Search over pressure for a target volume per atom in Al2Ga6Te3Se3S2 (Pm)

At what pressure does the volume per atom of Al2Ga6Te3Se3S2 (Pm) come to 24.0 Å³, within 0.2 Å³? To answer this, we carried out r2SCAN+D3(BJ) calculations with GPAW. Runs could be performed only at 0, 1.5, 3, 4.5 and 6 GPa.

We started at 0 GPa, which gives 26.0 Å³.
At this point the value is too high. It is known that pressure lowers the volume per atom. Following this, we chose 3 GPa, which gives 24.0 Å³.
This is within the tolerance, so the search is complete.